## A search among crystals that contain tellurium for a target bulk modulus

Calculations with r2SCAN in the unnamed plane-wave code are used to find, among 10 crystals that contain tellurium, a crystal with a bulk modulus of 109.6 GPa, within 3.0 GPa. The candidates are treated one at a time.

Values of the volume per atom, obtained in earlier calculations, are available for all candidates and are given below.

| candidate | volume per atom (Å³) |
|---|---|
| GeTe (rock salt) | 26.66 |
| Zn3TeSeS (P3m1) | 23.52 |
| Zr3Te2S (R32) | 22.24 |
| NaLi2TlTe3 (P4/mmm) | 32.31 |
| Zn2AlAgTe4 (I-42m) | 29.63 |
| Cd3HgTe3S (R3m) | 32.65 |
| Zn4Hg2Te3Se3 (P3m1) | 27.78 |
| Zr12MnNiTe4 (P-62m) | 21.25 |
| In2Cu2TeSeS2 (P1) | 24.16 |
| Cu2HgGeTeSeS2 (Cm) | 22.81 |

In selecting candidates, use is made of the observation, based on earlier results for crystals that contain tellurium, that a larger volume per atom is mostly associated with a lower bulk modulus.

Starting with Cu2HgGeTeSeS2, the calculated bulk modulus is 63.5 GPa. To raise the result, a candidate with a smaller volume per atom is selected, namely Zr12MnNiTe4 (21.25 Å³). It yields 119.6 GPa. A linear estimate from the last two results puts the target near a volume per atom of 21.53 Å³. The closest remaining candidate is Zr3Te2S (22.24 Å³), which yields 109.3 GPa. The deviation from the target lies within the tolerance. This crystal is accordingly the one sought, found after three runs.